Find, among 14 crystals of space group P4/mmm that contain antimony, one with a transverse speed of sound of 2.961 km/s within 0.080 km/s. Each candidate is calculated in turn with PET-OMAD-S in UPET. The table below lists the mean atomic mass of each candidate, known in advance.

<table>
<tr><th>candidate</th><th>mean atomic mass (u)</th></tr>
<tr><td>Ca6SbPCl6</td><td>43</td></tr>
<tr><td>YMg2SbC</td><td>54</td></tr>
<tr><td>Li2MgSb</td><td>40</td></tr>
<tr><td>Sc2SbP</td><td>61</td></tr>
<tr><td>LiSb</td><td>64</td></tr>
<tr><td>Ba4BiSb</td><td>147</td></tr>
<tr><td>Sc2BiSb</td><td>105</td></tr>
<tr><td>GaPt6Sb</td><td>170</td></tr>
<tr><td>Sr2CaSbN</td><td>70</td></tr>
<tr><td>La2SbAs</td><td>119</td></tr>
<tr><td>Y2SbP</td><td>83</td></tr>
<tr><td>CaMg2SbN</td><td>45</td></tr>
<tr><td>SrCa2SbN</td><td>61</td></tr>
<tr><td>In2Pt8Sb</td><td>174</td></tr>
</table>

Earlier results for crystals of space group P4/mmm that contain antimony show mean atomic mass and transverse speed of sound mostly moving in opposite directions: a higher mean atomic mass, a lower transverse speed of sound. The next candidate is chosen accordingly.

1. The search begins with Ba4BiSb, giving 1.553 km/s.
2. To bring the value up, we choose a lower mean atomic mass. LiSb has 64 u and gives 1.702 km/s.
3. The result is below the target, so we move to a lower mean atomic mass and take Li2MgSb, at 40 u. Result: 2.918 km/s.

This is the one looked for. It agrees with 2.961 km/s within the tolerance.